Sought: the biaxial strain in the (0001) plane at which GaAlN2 (P3m1) has a minimum direct gap of 4.38 eV, within 0.01 eV. Calculated with G0W0@PBE in VASP. The structures used here were relaxed with PBEsol in advance. No settings other than -2, -1, 0, +1 and +2 % are available for runs.

A first run at 0 % yields 4.30 eV. This is too low, and one run does not show which way to go. A second run at +1 % gives 4.22 eV. By a straight line through the last two runs, the target lies near −1.0 %. At −1 %, the nearest available setting, the result is 4.35 eV. Not far enough yet. A run further on, at −2 %, yields 4.38 eV. This is within the tolerance. The search is complete after four runs.